For Si4SnC5 (I-4), the pressure is adjusted until the calculated mean nearest-neighbour distance lies within 0.0020 Å of 1.9124 Å. All runs use GFN1-xTB in tblite. Calculations are available only at the following settings: 0, 3, 6 and 12 GPa.

Starting at 0 GPa, the result is 1.9301 Å. The current result is too high, and pressure usually brings the atoms closer together. The search therefore moves to 3 GPa. Result: 1.9205 Å. Assuming a straight line through the last two results, the target lies near 5.5 GPa. The run is made at the closest available setting, 6 GPa, and gives 1.9116 Å. The deviation from 1.9124 Å is within the tolerance. The search is complete after three runs.

The runs are summarized in the following table, in chronological order.

\begin{tabular}{lr}
\hline
pressure (GPa) & mean nearest-neighbour distance (Å) \\
\hline
0 & 1.9301 \\
3 & 1.9205 \\
6 & 1.9116 \\
\hline
\end{tabular}